## Finding the share of Cl replaced by Br that gives Cs2AgAuCl6 (I4/mmm) a target lattice parameter c

For Cs2AgAuCl6 (I4/mmm), the share of Cl replaced by Br giving a lattice parameter c of 11.172 Å within 0.020 Å is sought through r2SCAN calculations in VASP. We considered exclusively the values 0, 33.3, 50, 83.3 and 100 %.

A first calculation at 83.3 % returns 11.642 Å.

This is too high, and one run does not indicate the direction, so a second run at 100 % follows. It gives 11.656 Å.

The wrong direction was taken last time. A run at 33.3 % returns 11.241 Å.

The last step went the right way but not far enough, so 0 % is next. It gives 11.161 Å.

This value is within the tolerance, and the search stops here after four runs.